Screening crystals of space group P6_3mc that contain tin by transverse speed of sound

Among 8 crystals of space group P6_3mc that contain tin, the target is a transverse speed of sound of 2.2 km/s to within 0.1 km/s. Calculations use PET-MAD-S 1.6 in UPET and treat one candidate at a time. The table below lists the volume per atom of every candidate, taken from earlier calculations.

```
candidate   volume per atom (Å³)
NaSnP                       25.2
NaSnN                       17.6
CsSnAs                      36.1
NaSnSb                      31.3
Sr2AlInSn2                  30.3
KSnBi                       38.5
KSnP                        29.5
RbSnAs                      33.5
```

Within crystals of space group P6_3mc that contain tin, earlier results link a larger volume per atom to a lower transverse speed of sound in most cases. Candidates are chosen with this in mind.

We start with NaSnN: 3.1 km/s. To bring the value down, KSnP is chosen for its larger volume per atom of 29.5 Å³. It yields 2.4 km/s. Joining the last two results by a straight line gives a volume per atom of roughly 32.9 Å³. Among those left, RbSnAs is nearest at 33.5 Å³. It yields 1.8 km/s. The result falls short of the target. Moving to a smaller volume per atom, we take Sr2AlInSn2 (30.3 Å³), which gives 2.2 km/s. The search therefore ends: this is the crystal sought.